The question addressed is which biaxial strain in the (001) plane brings the mean nearest-neighbour distance of AlCoCu2 (Immm) to 2.414 Å, within 0.003 Å. Answers are obtained from PBEsol calculations carried out in VASP. Within this study, a crystal can be evaluated at -0.75, 0, +0.75 and +1.5 % only.

A first calculation is made at 0 % and returns 2.434 Å.
So far the value is too high. It is known that stretching a crystal usually moves its atoms apart. The search therefore moves to -0.75 %, and the result is 2.415 Å.
This agrees with the target of 2.414 Å within the tolerance, and the search ends after two runs.